Which of 13 crystals of space group C2 has a formation energy of -1.144 eV/atom, within 0.100 eV/atom? The candidates are calculated one by one with SevenNet-0 in SevenNet. The mean nearest-neighbour distance of each candidate is known from earlier calculations and is listed below.

\begin{tabular}{lr}
\hline
candidate & mean nearest-neighbour distance (Å) \\
\hline
Ti2GeO6 & 1.7849 \\
Ti2SnO6 & 1.8369 \\
Ta3NbN4 & 2.2321 \\
MgGa2Te2Se2 & 2.5402 \\
LaTa2AlO8 & 1.9278 \\
Ti2SiO6 & 1.7178 \\
Si4GeSnO12 & 1.6556 \\
Rb4Ni3Pd3S8 & 2.5201 \\
Ga4N3F3 & 1.9481 \\
Mg2Ge2As3P & 2.4552 \\
Si3Sn3N8 & 1.8146 \\
Ge2SnO6 & 1.7859 \\
ZrTi2O6 & 1.8400 \\
\hline
\end{tabular}

For crystals of space group C2, earlier results indicate that the formation energy is mostly higher where the mean nearest-neighbour distance is larger. The choice of the next candidate follows this.

The first candidate is MgGa2Te2Se2, whose formation energy comes out as -0.657 eV/atom. With the value too high, Rb4Ni3Pd3S8 is chosen next for its smaller mean nearest-neighbour distance of 2.5201 Å. Its result is -0.748 eV/atom. As the value exceeds the target, the next candidate is chosen with a smaller mean nearest-neighbour distance. This is Mg2Ge2As3P (2.4552 Å), which yields -0.304 eV/atom. Contrary to expectation from the rule of thumb, the result for Mg2Ge2As3P moved away from the target. The mean nearest-neighbour distance is thus only a partial guide, and the search goes on. Since the value is too high, a candidate with a smaller mean nearest-neighbour distance follows, namely Ta3NbN4 with 2.2321 Å. The calculation gives -0.993 eV/atom. This is too high, so a crystal with a smaller mean nearest-neighbour distance is taken next: Ga4N3F3, whose mean nearest-neighbour distance is 1.9481 Å. It gives -1.080 eV/atom. The result matches the target of -1.144 eV/atom, so this is the crystal that was looked for.